Using UPET with PET-OMat-S, we search for the pressure at which NbRuN2 (P-6) has a lattice parameter c of 5.743 Å, to within 0.002 Å. Runs can be done at 0, 1.5, 3, 4.5 and 6 GPa, but not at any setting in between or beyond.

We start at 0 GPa and get 5.751 Å.

Physics helps here: pressure usually shortens the lattice parameters. As the current value is too high, we move to 3 GPa. The result is 5.735 Å.

Drawing a straight line through the last two points puts the target near 1.5 GPa, so we run at 1.5 GPa, the closest setting available, and get 5.743 Å.

This result is close enough, so no further runs are needed.